The effective hole mass of crystals of four elements: a screening for a target value

Among 11 crystals of four elements, the aim is to find one with an effective hole mass of 2.270 mₑ, within 0.070 mₑ. The effective hole mass is calculated with MS2 in GPAW, one candidate at a time. The crystal structures were relaxed beforehand with PBE.

Earlier calculations give the band gap of each candidate. The values are listed below.

| candidate | band gap (eV) |
|---|---|
| GaCuAsCl (I2_12_12_1) | 0.355 |
| Al3InAs2P2 (Pm) | 1.323 |
| Al3Ga2SbP4 (Cm) | 1.036 |
| HfTi2SnO8 (Imm2) | 2.217 |
| RbSnIBr2 (P4/mmm) | 0.327 |
| MgZnCdSe3 (P3m1) | 1.410 |
| Al3SbAsP (P3m1) | 0.908 |
| NaLi4Ag3S4 (P-43m) | 1.302 |
| MgCdSn2O6 (R3) | 1.833 |
| Mg5HgTe4Se2 (P3m1) | 0.969 |
| AlIn2As2P (Cm) | 0.895 |

Among crystals of four elements, the band gap and the effective hole mass mostly rise together, according to earlier results. The search uses this relation. First, Al3Ga2SbP4 is examined. Its effective hole mass is 0.355 mₑ. Too low a value calls for a larger band gap. The candidate MgCdSn2O6, with 1.833 eV, is calculated next and gives 2.229 mₑ. This crystal is therefore the one sought, and the search ends.